The task is to find, among 12 crystals of two elements, a crystal with a transverse speed of sound of 1.2 km/s, give or take 0.1 km/s. Calculations with r2SCAN+rVV10, carried out in VASP, are made for one candidate after another. The table below lists, for each candidate, the volume per atom obtained in earlier calculations.

\begin{tabular}{lrr}
\hline
candidate & structure & volume per atom (Å³) \\
\hline
TlI & CsCl type & 36.9 \\
Au3Pd & P-6m2 & 16.7 \\
Ni3Ge & Cu3Au type & 10.9 \\
NbRu3 & Cu3Au type & 14.4 \\
SiGe7 & P-43m & 22.4 \\
RuSb2 & Pnnm & 21.3 \\
TaRu3 & Cu3Au type & 14.5 \\
FeCo & CsCl type & 11.3 \\
RbH & rock salt & 26.4 \\
Al2Ru & I4/mmm & 13.7 \\
Ni3Si & Cu3Au type & 10.3 \\
VB2 & P6/mmm & 7.8 \\
\hline
\end{tabular}

The choice of candidates is guided by what earlier results show for crystals of two elements, namely that those with a larger volume per atom mostly have a lower transverse speed of sound. The first candidate is NbRu3, and its transverse speed of sound comes out as 3.5 km/s. Because the last value is too high, the next candidate should have a larger volume per atom. RbH, at 26.4 Å³, is chosen and yields 1.8 km/s. That result is too high, so a crystal with a larger volume per atom comes next: TlI, whose volume per atom is 36.9 Å³. It gives 1.2 km/s. Because this result meets the target of 1.2 km/s within the tolerance, this crystal is the one the search was after.